Among 11 crystals of space group Pmmn, we search for one with a formation energy of −0.793 eV/atom, within 0.090 eV/atom. Candidates are calculated one at a time with PBE in VASP 6.6.1.

From earlier calculations, the candidates have the following mean nearest-neighbour distances.

\begin{tabular}{lr}
\hline
candidate & mean nearest-neighbour distance (Å) \\
\hline
Nb2O5 & 1.86 \\
HfVN2 & 2.14 \\
HfNbN2 & 2.23 \\
ZrTaSi2 & 2.64 \\
HfPd4Si & 2.55 \\
CoNiSi4 & 2.31 \\
ZrSiN2 & 1.98 \\
CaTi2O5 & 1.89 \\
HfTaN2 & 2.23 \\
Zr2SiC & 2.38 \\
Pb2SeS & 3.02 \\
\hline
\end{tabular}

The choice is guided by earlier results for crystals of space group Pmmn: where the mean nearest-neighbour distance is larger, the formation energy is mostly higher as well.

1. HfPd4Si comes first and gives −0.637 eV/atom.
2. Too high, so we move to a smaller mean nearest-neighbour distance: Zr2SiC, with 2.38 Å, gives −0.685 eV/atom.
3. A straight line through the last two results puts the target at a mean nearest-neighbour distance of about 2.00 Å. Of those left, ZrSiN2 comes nearest (1.98 Å) and gives −0.767 eV/atom.

The result meets the target of −0.793 eV/atom within tolerance, and the search ends with this crystal after three runs.